We calculate the lattice thermal conductivity at 300 K of 12 crystals of space group Imm2 one after another, with PBEsol in VASP, until one lands within 1 W/(m K) of 21 W/(m K). From earlier calculations, the candidates have the following transverse speeds of sound:

```
candidate,transverse speed of sound (km/s)
Al2InAs3,2.8
MgCd2S3,2.1
In3Sb2As,2.0
Si9Pb,3.7
Ga3Sb2P,2.6
Al5As4P,3.4
MgHg2S3,1.7
Al2GaP3,4.0
Al2InSbP2,2.9
In5As4P,2.2
ZnCdHgTe3,1.6
Ga5As4P,3.0
```

For crystals of space group Imm2, earlier results link a higher transverse speed of sound to a higher lattice thermal conductivity at 300 K in most cases. The search uses this to pick candidates.

We start with Si9Pb. Its lattice thermal conductivity at 300 K comes out as 25 W/(m K). The result exceeds the target. We move to a lower transverse speed of sound and pick Al5As4P (3.4 km/s), which gives 40 W/(m K). Against the rule of thumb, Al5As4P lands further from the target. The transverse speed of sound is clearly not the only factor. Since the value is too high, we choose In5As4P, whose transverse speed of sound is lower at 2.2 km/s. Its result is 21 W/(m K). The result matches the target of 21 W/(m K) within the tolerance. This is the crystal the search looks for.